### Target pressure of MoS2 (P6_3/mmc) and the corresponding isotropic strain

A pressure of 8.1 GPa, within 0.4 GPa, was sought for MoS2 (P6_3/mmc) by varying the isotropic strain. All runs were performed with PBE+D3(BJ) in the unnamed code. Results can be obtained at -3, -2.4, -1.8, -1.2 and -0.6 %, and at no other settings.

A first run was made at -1.8 % and gave 4.6 GPa. Because compressing the lattice raises the pressure, a value that is too low indicates on which side the next setting should lie. Accordingly, -2.4 % was tried, with a result of 6.4 GPa. A linear estimate from the last two runs places the target near -2.97 %. The run was made at -3 %, the closest setting available, and gave 8.4 GPa. This result is within the tolerance, so the search was concluded.